Screening crystals of space group R32 that contain oxygen by density

The task is to find which of 11 crystals of space group R32 that contain oxygen has a density of 8.18 g/cm³, within 0.10 g/cm³. We calculate the density for one candidate at a time with MACE-MPA-0 in MACE 0.3.16.

For every candidate, the mean atomic mass is known beforehand and listed here.

| candidate | mean atomic mass (u) |
|---|---|
| CaRu2SnO6 | 46 |
| LaYGa2O6 | 46 |
| LaSc2TiO6 | 37 |
| SrHfTi2O6 | 46 |
| Ba2Au3Sb3O8 | 85 |
| GaInO3 | 47 |
| Li3GaO3 | 20 |
| SrAl2PbO6 | 44 |
| LaAl2BiO6 | 50 |
| SrSc2NbO6 | 37 |
| Ga3InO6 | 42 |

Among crystals of space group R32 that contain oxygen, a higher mean atomic mass mostly goes with a higher density, according to earlier results. That helps us decide which candidate to try. Our first candidate, LaSc2TiO6, gives a density of 4.91 g/cm³. That is too low, so we move to a crystal with a higher mean atomic mass: LaAl2BiO6, at 50 u. It gives 7.37 g/cm³. Too low. We pick Ba2Au3Sb3O8, whose mean atomic mass is higher at 85 u, and obtain 8.33 g/cm³. The search stops here with no hit. Judging from the results and the selection rule, the mean atomic mass of the wanted crystal should lie between 50 u and 85 u, and no candidate left on the list has a mean atomic mass in that window. For reference, the nearest value came from Ba2Au3Sb3O8: 8.33 g/cm³.